Which biaxial strain in the (0001) plane brings the mean nearest-neighbour distance of Cd2SeS (P3m1) to 2.5905 Å, within 0.0020 Å, was established by successive MACE-MPA-0 calculations with MACE. Calculations are available only at -3.6, -2.4, -1.2 and 0 %, so the search is confined to these settings.

The search begins at 0 %, where the value is 2.6124 Å. Because stretching a crystal usually moves its atoms apart, a result that is too high points to the side of the range where −2.4 % lies, and the run at that setting gave 2.5916 Å. This is close enough to the target of 2.5905 Å, and the search ended after two runs.